**Tuning the volume per atom of Mo3Sb2 (R-3m) by pressure**

At which pressure does the volume per atom of Mo3Sb2 (R-3m) reach 18.460 Å³, within 0.060 Å³? Calculations with r2SCAN in VASP answer this. The settings available for runs are 0, 3, 6 and 9 GPa, and no others.

At 0 GPa, the first run yields 19.590 Å³. The current value is too high. The next setting follows from physics, because pressure lowers the volume per atom. We choose 3 GPa. It yields 19.170 Å³. A straight line through the two latest points suggests 8.1 GPa. Running at 9 GPa, as close as the settings allow, gives 18.467 Å³. The target of 18.460 Å³ is reached at 9 GPa, where the value is 18.467 Å³.